**The strain along [001] under uniaxial stress at which Zn4SeS3 (Pm) reaches the target minimum direct gap**

For Zn4SeS3 (Pm), the minimum direct gap is to be brought to 2.32 eV, within 0.01 eV, by varying the strain along [001] under uniaxial stress. Calculations with r2SCAN in VASP 6.6.1 supply the values. No setting other than -0.75, 0, +0.75 and +1.5 % is available for a run.

Run one is made at 0 % and gives 2.40 eV. The value is above the target, but the direction of change is not yet known. At +1.5 %, a second run gives 2.33 eV. The search ends here, after two runs. The result is within the tolerance.